## A target maximum zone-centre phonon frequency without LO shift among crystals of space group P-43m

There are 11 candidates, all crystals of space group P-43m. The goal is a maximum zone-centre phonon frequency without LO shift of 1255.80 cm⁻¹, with a tolerance of 20.00 cm⁻¹. Calculations use r2SCAN in VASP, one crystal at a time. Earlier calculations give the volume per atom of each candidate:

\begin{tabular}{lr}
\hline
candidate & volume per atom (Å³) \\
\hline
Si3Sn5 & 29.1 \\
GaAl3N4 & 10.7 \\
In3BN4 & 12.5 \\
Au4SO & 20.6 \\
In7Au4Sb & 24.1 \\
Ga4BiAs3 & 24.9 \\
Si5Ge3 & 21.0 \\
SiC7 & 6.8 \\
In7Au4Pd & 22.9 \\
Ga4Sb3P & 26.5 \\
Al4AsP3 & 21.1 \\
\hline
\end{tabular}

The choice is guided by earlier results for crystals of space group P-43m. There, a larger volume per atom usually means a lower maximum zone-centre phonon frequency without LO shift.

The search starts with Si5Ge3. The result is 474.12 cm⁻¹.

The result is too low. Next is SiC7, with a smaller volume per atom (6.8 Å³). It gives 1250.11 cm⁻¹.

This is the crystal sought. The search ends.